The question is at which biaxial strain in the (0001) plane the mean nearest-neighbour distance of MgZnSe2 (P3m1) reaches 2.4667 Å, within 0.0006 Å. Calculations with PBEsol in VASP 6.6.1 provide the answer. Only the settings -1.5, -1, -0.5 and 0 % can be examined, as the runs are restricted to these values.

The value obtained at 0 %, the starting point, is 2.4745 Å. It is known that stretching a crystal usually moves its atoms apart. As the result so far was too high, the search continued with -0.5 %, yielding 2.4704 Å. According to a linear estimate from the last two runs, the target lies near -0.95 %. At -1 %, the nearest setting available, the calculation yields 2.4664 Å. This lies within the tolerance, and the search ended there.